### Biaxial strain in the (110) plane needed for a given density in NbAs (I4_1md)

Calculations with HISS, run in the unnamed code, were used to find the biaxial strain in the (110) plane that brings the density of NbAs (I4_1md) to 8.310 g/cm³, allowing a deviation of 0.030 g/cm³. Calculations for this entry are available only at -2, -1, 0, +1 and +2 %.

A first calculation at 0 % returns 8.159 g/cm³. So far the result is too low. It is known that stretching a crystal usually lowers its density, so -2 % is the natural next step, and it gives 8.425 g/cm³. A straight line through the last two runs reaches the target at about -1.1 %. The nearest available setting is -1 %, which gives 8.290 g/cm³. The value is close enough to the target of 8.310 g/cm³, which ends the search after three runs.